Among 10 crystals of space group P3m1, we want one whose Fermi velocity is 7.932 ×10⁵ m/s, within 0.200 ×10⁵ m/s. The Fermi velocity is calculated for each candidate in turn, with PBE in SIESTA.

Here is the mean nearest-neighbour distance of each candidate, taken from earlier calculations:

```
candidate  mean nearest-neighbour distance (Å)
PdPtSbAs                                2.7026
CuAgSnBi                                2.7509
NbAlC2                                  2.0742
NbSiC2                                  1.9732
CuPtIr                                  2.6552
ZnInNiSn                                2.5910
NiAuPdSn                                2.5522
InAg2Au                                 2.9447
NbVN                                    2.0726
PdPtAsI                                 2.7050
```

Earlier work on crystals of space group P3m1 gives a useful rule of thumb: larger mean nearest-neighbour distance, mostly higher Fermi velocity. That is what steers the next pick.

Our first run is on NbSiC2, which gives 2.935 ×10⁵ m/s.

The result is below target, so a larger mean nearest-neighbour distance is called for. ZnInNiSn has 2.5910 Å and comes out at 7.819 ×10⁵ m/s.

This is the crystal we were looking for, so the search stops after two runs.